Controlling the density of GaIn3Te2Se2 (P3m1) with the biaxial strain in the (0001) plane: a worked exercise

Our target is a density of 5.51 g/cm³ for GaIn3Te2Se2 (P3m1), with a tolerance of 0.01 g/cm³. The quantity to vary is the biaxial strain in the (0001) plane. Calculations are done with PBE+D3(BJ) in GPAW 26.7.0. Runs are possible only at the settings 0, +1, +2 and +3 %.

A first calculation at 0 % yields 5.61 g/cm³. We have a value that is too high. It is known that stretching a crystal usually lowers its density. That points the search toward +1 %. With +1 % we obtain 5.55 g/cm³.

From the last two points, a straight line predicts the target at roughly +1.7 %. We choose +2 %, which is closest. The result is 5.48 g/cm³. No available setting meets the tolerance. The target 5.51 g/cm³ falls between the results for +1 % and +2 %, which are neighbours. We report +2 % as the closest, giving 5.48 g/cm³. Linear interpolation puts the target near +1.6 %.